# Finding the strain along [001] under uniaxial stress that gives BaF2 (fluorite) a chosen basal-plane lattice thermal conductivity at 300 K

The task here is to find the strain along [001] under uniaxial stress that brings the basal-plane lattice thermal conductivity at 300 K of BaF2 (fluorite) to 7.2 W/(m K), with a tolerance of 0.1 W/(m K). The answer comes from calculations with PBEsol using GPAW. Calculations are available only at the following settings: -2.4, -1.2, +1.2 and +2.4 %.

Our starting point is -2.4 %, which gives 7.6 W/(m K). Since the first run already sat at one end of the range of settings and its value was too high, the remaining candidates all lie on one side of it. Of these, +1.2 % comes next, and it gives 6.2 W/(m K). A linear estimate from the last two runs puts the target at about -1.4 %. The nearest setting we can use is -1.2 %, and it gives 7.2 W/(m K). With 7.2 W/(m K) at -1.2 %, the target of 7.2 W/(m K) is reached, after three runs in all.